TiS2 (CdI2 type): adjusting biaxial strain in the (0001) plane to reach a chosen minimum optical phonon frequency

This search fixes the biaxial strain in the (0001) plane for which TiS2 (CdI2 type) reaches a minimum optical phonon frequency of 189.66 cm⁻¹, give or take 3.00 cm⁻¹. Calculations: PBE+D3(BJ), VASP. We can run the calculations only at -3, 0, +1.5 and +3 %.

We begin with +3 %, which yields 137.18 cm⁻¹. The first run uses a setting at the edge of the range and falls short. With settings left on one side only, the search moves to 0 %, which yields 165.22 cm⁻¹.

From the last two runs a straight line gives roughly -2.6 %. We take -3 % as the nearest setting. Result: 191.52 cm⁻¹. The value is close enough to 189.66 cm⁻¹, so the search closes after three runs.